The question here is at which pressure the lattice parameter b of In3Ni2Au (Cccm) reaches 9.27 Å, within 0.01 Å. We answer it with PBEsol calculations in GPAW. Keep in mind that runs are possible only at 0, 2.5, 5 and 7.5 GPa, and at no other setting.

The first run is at 0 GPa, and it gives 9.43 Å. Here the physics tells us where to go: pressure usually shortens the lattice parameters. Our value is too high, so we step to 5 GPa and get 9.32 Å. From the last two runs, a linear estimate says about 7.3 GPa. We go to 7.5 GPa, as close as we can get, and the result is 9.27 Å. That falls within the tolerance, so we are done.

Here are all the runs described above, in the order they were made.

```
pressure (GPa)  b (Å)
0                9.43
5                9.32
7.5              9.27
```